### Search for a specified formation energy in crystals that contain tantalum

The aim is to find, among 12 crystals that contain tantalum, one whose formation energy equals -0.50 eV/atom within 0.10 eV/atom. Candidates are calculated one at a time with MACE-MPA-0, using MACE. For each candidate, the mean nearest-neighbour distance from earlier calculations is given below.

| candidate | mean nearest-neighbour distance (Å) |
|---|---|
| Ta2WCN2 (Amm2) | 2.20 |
| TaAs2 (C2/m) | 2.62 |
| TaSi2AsO8 (I-4m2) | 1.73 |
| Hf2Ta3N5 (R-3m) | 2.22 |
| Lu2TaNbO8 (C2) | 1.97 |
| TaW (Amm2) | 2.76 |
| LiTaO3 (Pnma) | 1.96 |
| TiTaAl2 (Cmmm) | 2.80 |
| TaRuGe (P4/nmm) | 2.55 |
| Ta3Se3S (Cm) | 2.60 |
| TaNb2N3 (P-62m) | 2.22 |
| HfTi2Ta2N5 (R3m) | 2.17 |

Among crystals that contain tantalum, a larger mean nearest-neighbour distance mostly goes with a higher formation energy, according to earlier results. The search uses this trend. TaW is calculated first and gives a formation energy of -0.08 eV/atom. Since the result exceeds the target, the next candidate has a smaller mean nearest-neighbour distance. This is TaAs2 (2.62 Å), which gives -0.47 eV/atom. This crystal is therefore the one sought, found after two runs.